### Value of biaxial strain in the plane normal to [001] giving a required minimum direct gap for BN (wurtzite)

Which biaxial strain in the plane normal to [001] gives BN (wurtzite) a minimum direct gap of 8.05 eV, within 0.03 eV? This is determined with PBE in the unnamed plane-wave code. Calculations can be run at 0, +0.6, +1.2, +2.4 and +3 % only.

The search starts at 0 %, with a result of 8.23 eV.

Because the first run, at the end of the range, already came out too high, the search moves to the remaining side and continues with +0.6 %: 8.15 eV.

A linear estimate through the last two results gives about +1.35 %. Nearest available is +1.2 %: 8.05 eV.

This meets the target within the tolerance. The search ends after three runs.